The question is which pressure brings the density of NiRuSi2 (P4/mmm) to 7.866 g/cm³ within 0.009 g/cm³. It is answered by runs with PBEsol in VASP. The available settings are limited to 0, 1.5, 3 and 6 GPa.

The search begins at 0 GPa, which gives 7.685 g/cm³. So far the value is too low. It is known that pressure raises the density. This points to 3 GPa as the next setting. The result is 7.779 g/cm³. A straight line through the last two runs reaches the target near 5.8 GPa. The nearest available setting is 6 GPa, which gives 7.870 g/cm³. This lies within the tolerance. The search ends after three runs.